A crystal with a given band gap among crystals that contain selenium

Among 12 crystals that contain selenium, we look for one with a band gap of 0.454 eV, to within 0.090 eV. Candidates are calculated one after another with revPBE in FLEUR. All calculations start from structures that had been relaxed with PBE. Each candidate comes with its mean atomic mass, which is already known:

```
candidate            mean atomic mass (u)
EuTlSeS (R3m)                      116.84
CdSe (wurtzite)                     95.69
Zn3HgSe2S2 (P3m1)                   77.35
K2Se (antifluorite)                 52.39
Na8SeS3 (Pm-3m)                     29.92
SnSeS (R3m)                         76.58
LaTlSeS (R3m)                      113.58
CsAu3Se2 (P-3m1)                   146.96
HfSeS (R3m)                         96.51
Ge2TeSe (R-3m)                      87.96
Sn2TeSe (R-3m)                     111.00
Hg2TeSe (R-3m)                     151.94
```

For crystals that contain selenium, earlier results link mean atomic mass and band gap: where the mean atomic mass is higher, the band gap is mostly smaller. This trend guides the choice.

1. First comes Na8SeS3, whose band gap is 2.490 eV.
2. Too high, so we move to a higher mean atomic mass. For HfSeS, with 96.51 u, the result is 0.392 eV.

Its value matches the target of 0.454 eV within the tolerance, so this is the crystal we were looking for.